Selection of a crystal with a given Debye temperature from crystals that contain silicon

A Debye temperature of 502.7 K, to within 8.0 K, is sought among 8 crystals that contain silicon. One candidate at a time is calculated with PW91 in SIESTA. The volume per atom of each candidate is known from earlier calculations and is listed in the following table.

```
candidate	structure	volume per atom (Å³)
SiSn	zinc blende	28.35
Ti2Pt2SiGe	P-4m2	17.59
CrSi2	P6_422	12.02
LuIn2Si	P4/mmm	22.17
Nb3Si	Pm-3n	16.81
MgSiP2	I-42d	21.58
SiSn	wurtzite	28.32
MgSiAs2	I-42d	24.48
```

Earlier results for crystals that contain silicon show that a larger volume per atom mostly goes with a lower Debye temperature. This is used to guide the choice of candidates.

1. Starting with CrSi2, the result is 782.7 K.
2. As the value lies above the target, LuIn2Si is selected, having a larger volume per atom of 22.17 Å³. It gives 208.6 K.
3. A straight line through the last two results puts the target at a volume per atom of about 16.97 Å³. Of the remaining candidates, Nb3Si comes nearest (16.81 Å³) and gives 420.3 K.

On the basis of the results obtained and the rule by which the search was guided, the wanted crystal is expected to have a volume per atom between 12.02 Å³ and 16.81 Å³. No untried candidate falls within this range, and the search is therefore closed without a match. The closest result, 420.3 K, was obtained for Nb3Si.